Looking for the strain along [0001] under uniaxial stress that gives ZnPbSeS (P3m1) a minimum direct gap of 0.931 eV (within 0.010 eV). Using HSE06@PBE in GPAW. Crystal structures: relaxed with rev-vdW-DF2 first. The values here were calculated on those. Settings are limited to -3, -1.5, 0, +1.5 and +3 %. Other values cannot be run.

Started at 0 %. Result: 1.060 eV.

Value too high so far. Direction unknown, so tried +3 %. Got 1.211 eV.

By a straight line through the last two points, the target lies at about −2.6 %. The run at −3 %, the closest setting available, gives 0.936 eV.

Close enough to 0.931 eV. Search done after three runs.